Here the mean nearest-neighbour distance of NbAlN2 (P-3m1) should come out at 2.098 Å, within 0.003 Å. The unknown is the biaxial strain in the (0001) plane. We search for it with r2SCAN runs in the unnamed plane-wave code. We can only run the calculations at -2.4, -1.2, 0, +1.2 and +2.4 %.

To begin, we take 0 %. This yields 2.085 Å. So far the value is too low. Since stretching a crystal usually moves its atoms apart, the search moves to +2.4 %. The result is 2.113 Å.

Fit a straight line to the last two points. It meets the target at about +1.1 %. So the next run is at +1.2 %, the nearest setting, and gives 2.099 Å. That lies within the tolerance. The search is complete after three runs.